One by one, 12 films that contain carbon can be calculated with LDA in the unnamed code. The question is which of them has a work function of 4.528 eV, within 0.060 eV.

The following table lists the mean nearest-neighbour distance of the candidates, known from earlier calculations.

\begin{tabular}{lrrr}
\hline
candidate & crystal structure & film & mean nearest-neighbour distance (Å) \\
\hline
Si4Ge3C(010) & Cm & 7.3 Å & 2.110 \\
WMo2C3(11-20) & P-6m2 & 5.8 Å & 2.070 \\
ZrHfC(100) & Pmn2\_1 & 5.0 Å & 2.156 \\
TaGeC2(10-10) & P6\_3mc & 5.6 Å & 1.962 \\
TiTaNbC3(11-20) & P3m1 & 6.2 Å & 2.071 \\
NbWCN(010) & Cm & 8.7 Å & 2.100 \\
SiSn2C(11-20) & R3m & 5.8 Å & 2.093 \\
Si3GeSnC3(11-20) & P3m1 & 5.0 Å & 1.911 \\
Si2Ge3C(100) & Imm2 & 5.5 Å & 2.044 \\
TiWC2(11-20) & R-3m & 9.1 Å & 2.078 \\
YTaC2(11-20) & R-3m & 8.1 Å & 2.190 \\
Ti5WC6(100) & C2/m & 12.8 Å & 2.083 \\
\hline
\end{tabular}

Earlier results for films that contain carbon show that those with a larger mean nearest-neighbour distance mostly have a smaller work function. This guides the choice of the next candidate.

The first candidate is Si3GeSnC3(11-20), with a work function of 4.781 eV. The value is above the target, so the next choice is TaGeC2(10-10), with a larger mean nearest-neighbour distance of 1.962 Å, and it gives 5.194 eV. Contrary to the rule of thumb, TaGeC2(10-10) lands further from the target, a sign that mean nearest-neighbour distance alone does not decide the outcome. We go on. Since the result is too high, the search turns to WMo2C3(11-20), whose mean nearest-neighbour distance is larger at 2.070 Å. Its result is 4.689 eV. A straight line through the last two results puts the target at a mean nearest-neighbour distance of about 2.104 Å. Of the crystals left, NbWCN(010) comes nearest, at 2.100 Å, and gives 4.527 eV. After four runs, NbWCN(010) delivers 4.527 eV, which meets the target of 4.528 eV.